**A screen of films with (110) faces that contain nickel by maximum atomic spin moment**

To find which of 12 films with (110) faces that contain nickel reached a maximum atomic spin moment of 2.82 μB, within 0.10 μB, candidates were calculated singly with PBEsol in VASP. Previous calculations supplied the starting point, namely the density of states near the Fermi level of each candidate, listed here.

| candidate | crystal structure | film | DOS within 0.2 eV of the Fermi level (states/eV per atom) |
|---|---|---|---|
| Fe2Ni3Pt(110) | P4/mmm | 5.4 Å | 1.27 |
| Ni3Cu2(110) | I4/mmm | 5.2 Å | 1.48 |
| Mn2NiPd(110) | P4/mmm | 8.1 Å | 0.57 |
| FeNi2(110) | I4/mmm | 5.2 Å | 1.21 |
| Ni3Pd(110) | – | 8 Å, Pd at the surface | 1.74 |
| FeNi3B2(110) | Fmm2 | 3.6 Å | 0.86 |
| MnNi2Sn(110) | Heusler | 8.4 Å | 0.64 |
| CoNiPdPt(110) | P4mm | 7.5 Å | 1.32 |
| NiAuPd2(110) | – | 8 Å, Au at the surface | 1.39 |
| Fe4Ni(110) | I4/m | 4.4 Å | 1.25 |
| Fe3Ni2(110) | – | 8 Å, Fe at the surface | 1.10 |
| MnCoNi2B2(110) | Fmm2 | 5.4 Å | 0.74 |

Among films with (110) faces that contain nickel, a higher density of states near the Fermi level had mostly gone together with a smaller maximum atomic spin moment in earlier results. The search made use of this. The calculation for CoNiPdPt(110), the first candidate, gave 2.01 μB. That was too low, so the next candidate had a lower density of states near the Fermi level: Fe3Ni2(110), with 1.10 states/eV per atom. It gave 2.81 μB. With that result, the search had found its crystal after two runs.